### Target strain normal to the plane of FeNi (Cm): scan over biaxial strain in the (001) plane

The question was at which biaxial strain in the (001) plane the strain normal to the plane of FeNi (Cm) would come to 1.0 %, with a tolerance of 0.2 %. Calculations with PBE in VASP 6.6.1 were used to answer it. Runs were limited to -2, -1, +1 and +2 %, and the answer was sought among these settings only.

We started at -2 %, which gave 2.3 %.

The result was too high, and it is known that a crystal that is stretched in a plane usually gets thinner across it. The search therefore moved to -1 %, which gave 1.1 %. This was within the tolerance, and the search ended there.